Screening crystals of three elements for a target effective hole mass

We search 14 crystals of three elements for one with an effective hole mass of 1.775 mₑ (to within 0.060 mₑ), calculating candidates one by one with LDA in FLEUR MaX-R8.1. Structural relaxation was done separately, with PBE+D3(BJ).

Earlier calculations provide the following band gaps for the candidates.

\begin{tabular}{lrr}
\hline
candidate & structure & band gap (eV) \\
\hline
InSbS3 & R3m & 0.668 \\
TiSn4S10 & P-3m1 & 0.319 \\
ZrPI & P3m1 & 1.320 \\
WMoS4 & P-6m2 & 0.728 \\
MgCdCl4 & C2/m & 3.598 \\
ZrSeS & P3m1 & 0.315 \\
In4SeS3 & P3m1 & 0.424 \\
LaAlTe3 & P3m1 & 0.460 \\
ZrNCl & R-3m & 1.703 \\
MoTeSe & P6\_3mc & 0.525 \\
GaInS2 & P6\_3mc & 0.752 \\
BiSbBr6 & C2 & 2.163 \\
Pt2SnS6 & P-31m & 0.805 \\
LaAsI6 & R3 & 2.360 \\
\hline
\end{tabular}

Among crystals of three elements, a larger band gap has mostly gone with a larger effective hole mass in earlier results. We use this to pick candidates.

Our first calculation, for LaAlTe3, yields 0.507 mₑ.

The value is too low, and LaAsI6, having a larger band gap of 2.360 eV, is therefore examined. It gives 1.808 mₑ.

This crystal fits the search, and no further candidates need to be checked.